We want the biaxial strain in the (11-20) plane at which the volume per atom of GaInO3 (R3c) comes to 11.261 Å³, give or take 0.020 Å³, and we are finding it with r2SCAN in VASP. For now, the set of settings we can run is limited to -1.6, -0.8, 0, +0.8 and +1.6 %.

At 0 %, the starting point, the result is 11.060 Å³.

Our current value is too low, and stretching a crystal usually gives it more volume. That tells us which side to search, so the next setting was +0.8 %, giving 11.167 Å³.

From the last two points, a straight line hits the target at roughly +1.50 %. The closest setting on offer is +1.6 %, with a result of 11.272 Å³.

That is within the tolerance, so the search ends here after three runs.